For WSi2 (I4/mmm), the question is which share of Si replaced by Ge gives a density of states near the Fermi level of 0.27 states/eV per atom, to within 0.01 states/eV per atom. It is answered with PBEsol calculations in GPAW. The available settings are limited to 0, 12.5, 62.5, 87.5 and 100 %.

First run: 0.22 states/eV per atom at 62.5 %. This lies below the target, and one point gives no direction. A second run at 12.5 % returns 0.15 states/eV per atom. By a linear estimate the target lies at about 98 %. The nearest setting is 100 %, and it returns 0.27 states/eV per atom. This is within the tolerance, so the search ends.

Each run mentioned above appears in the following table, earliest first.

```
share replaced (%),DOS within 0.4 eV of the Fermi level (states/eV per atom)
62.5,0.22
12.5,0.15
100,0.27
```